The density of HfSe2 (CdI2 type) should reach 7.567 g/cm³ within 0.020 g/cm³. The biaxial strain in the (0001) plane is varied to find the point. Method: PBE+D3(BJ), program: VASP. The available settings are 0, +1, +2 and +3 %. No others can be run.

The search starts at 0 %, which gives 7.692 g/cm³. The result is too high. From physics, stretching a crystal usually lowers its density. That points to +2 % as the next setting. +2 % gives 7.454 g/cm³. By a straight line through the last two results, the target lies near +1.1 %. +1 % is the closest setting available. It yields 7.570 g/cm³. This is within the tolerance. The search ends here.

The runs described so far are collected in the table below, first to last.

| strain (%) | density (g/cm³) |
|---|---|
| 0 | 7.692 |
| 2 | 7.454 |
| 1 | 7.570 |